## Finding a wanted elastic constant C13 among crystals of space group I-42d

The task is to find, among 11 crystals of space group I-42d, one with an elastic constant C13 of 104.9 GPa, to within 1.0 GPa. Each candidate needs its own PET-OMat-S calculation in UPET 0.3.1.

Previous calculations supply the volume per atom of all candidates, listed below.

```json
[
  {"candidate": "MgZnO2", "volume per atom (Å³)": 12.312},
  {"candidate": "MgGeP2", "volume per atom (Å³)": 22.578},
  {"candidate": "CdPbP2", "volume per atom (Å³)": 27.886},
  {"candidate": "CdSnP2", "volume per atom (Å³)": 26.217},
  {"candidate": "SiSe2", "volume per atom (Å³)": 27.818},
  {"candidate": "In2GeTe", "volume per atom (Å³)": 34.193},
  {"candidate": "In2AsP", "volume per atom (Å³)": 27.991},
  {"candidate": "MgSiP2", "volume per atom (Å³)": 21.176},
  {"candidate": "LiAlTe2", "volume per atom (Å³)": 30.658},
  {"candidate": "LiGaSe2", "volume per atom (Å³)": 24.054},
  {"candidate": "LiInS2", "volume per atom (Å³)": 23.330}
]
```

Past results for crystals of space group I-42d guide the search. In these crystals a larger volume per atom mostly means a lower elastic constant C13.

SiSe2 comes first, with an elastic constant C13 of 17.3 GPa.

That is too low, so the next candidate has a smaller volume per atom: MgZnO2, with 12.312 Å³. It gives 104.9 GPa.

MgZnO2 yields 104.9 GPa and meets the target. This takes two runs in total.